Objective: one of 12 crystals of space group Cm that contain oxygen with a density of 5.82 g/cm³, to within 0.08 g/cm³. Method: PET-OMat-S in UPET 0.3.1, one candidate per run. The mean atomic mass of each candidate is known beforehand and listed below.

```
candidate,mean atomic mass (u)
NbVO5,32
MgVSbO6,33
ScAlGaInO6,35
HfSnS3O,68
NaLiTiCoO4,25
ScGa3O6,35
MgZn2CdO4,41
MgZn2Cd2CoO6,45
CrW3O12,50
LaLuY2O6,59
MgVPO6,22
TiNbO4,34
```

For crystals of space group Cm that contain oxygen, a higher density is mostly found together with a higher mean atomic mass, according to earlier results. Candidates are chosen accordingly.

Initial candidate: ScAlGaInO6, with 4.98 g/cm³. The value falls short of the target. MgZn2Cd2CoO6, whose mean atomic mass is higher at 45 u, is calculated next. It gives 5.38 g/cm³. A linear estimate in mean atomic mass gives about 56 u. The best match left is LaLuY2O6 (59 u), with 6.82 g/cm³. Assuming a straight line through the last two results, the target lies at a mean atomic mass of about 49 u. CrW3O12 (50 u) is closest and yields 5.84 g/cm³. The crystal therefore matches the target of 5.82 g/cm³ within tolerance, after four runs.